Which of the point defects in crystals that contain silicon reaches a given maximum gap near the Fermi level

The runs below search 17 point defects in crystals that contain silicon for one whose maximum gap near the Fermi level is 2.03 eV, allowing 0.20 eV either way. Each run covers one candidate and uses HSE06 in the unnamed code. For each candidate, the distance to the site's neighbours is already known from previous calculations. These values are listed below.

```
candidate     crystal structure                      defect  mean distance to neighbours (Å)
Si2N2O                   Cmc2_1  Cd-doped, cell of 40 atoms                             2.12
SrSiO3         cubic perovskite   H-doped, cell of 40 atoms                             1.95
HfSiO4                 I4_1/amd                     12.5% V                             2.10
SiSn6O8                   F-43m                    16.7% Ge                             1.87
ZnCdSi2P4                   I-4  Au-doped, cell of 40 atoms                             2.43
ZnCu2SiTe4                I-42m   S-doped, cell of 32 atoms                             2.35
Ca2SiO4                  I4/mmm   H-doped, cell of 35 atoms                             1.84
CaSiO3         cubic perovskite  Se-doped, cell of 40 atoms                             2.18
SiC                         R3m                    3.57% In                             2.11
Ag2HgSiSe2S2                 C2  Br-doped, cell of 32 atoms                             2.30
ZnSiO3                      R-3                      25% Sn                             2.01
BeSiN2                   Pna2_1   S-doped, cell of 64 atoms                             2.08
Ba2SiTe4                 P2_1/m  Sr-doped, cell of 28 atoms                             3.50
CdAg2SiS4                Pmn2_1  Ge-doped, cell of 32 atoms                             2.22
ZnAg2SiTe4                  I-4  Ga-doped, cell of 40 atoms                             2.63
Cu2SiS3                      Cc                       25% V                             2.25
ZnCu2SiSe4               Pmn2_1                    12.5% Cd                             2.64
```

Among point defects in crystals that contain silicon, earlier results suggest that the maximum gap near the Fermi level mostly falls as the distance to the site's neighbours rises. The search uses this to choose the next candidate.

The first candidate is ZnSiO3 with 25% Sn, and its maximum gap near the Fermi level comes out as 4.98 eV. To bring the result down, the search picks a crystal with a larger distance to the site's neighbours: ZnCu2SiSe4 with 12.5% Cd (2.64 Å). It gives 1.67 eV. A linear estimate from the last two results places the target near a distance to the site's neighbours of 2.57 Å. The closest remaining candidate is Ga-doped ZnAg2SiTe4, at 2.63 Å. It gives 1.47 eV. Ga-doped ZnAg2SiTe4 did not follow the rule of thumb: its result lies further from the target. The distance to the site's neighbours is therefore not all that matters. The search goes on. To bring the result up, the search picks a crystal with a smaller distance to the site's neighbours: Au-doped ZnCdSi2P4 (2.43 Å). It gives 1.25 eV. The result for Au-doped ZnCdSi2P4 moved away from the target, against the rule of thumb. So the distance to the site's neighbours is not all that counts, and the search continues. To bring the result up, the search picks a crystal with a smaller distance to the site's neighbours: Ge-doped CdAg2SiS4 (2.22 Å). It gives 2.11 eV. With this result the search is complete. It took five runs in total.